# Finding the pressure at which HfSnSe4 (P-4m2) attains a chosen density

At what pressure does HfSnSe4 (P-4m2) reach a density of 6.73 g/cm³, within 0.01 g/cm³? I addressed this with a series of PET-OMat-S calculations in UPET. Calculations can be carried out only at the following settings: 0, 0.5, 1, 1.5 and 2 GPa.

The first run, at 0 GPa, gave 6.61 g/cm³. Given that pressure raises the density, and that the value so far was too low, the appropriate next setting was 1 GPa. At this setting I found 6.73 g/cm³. The result agrees with the target within the tolerance, and the search was complete after two runs.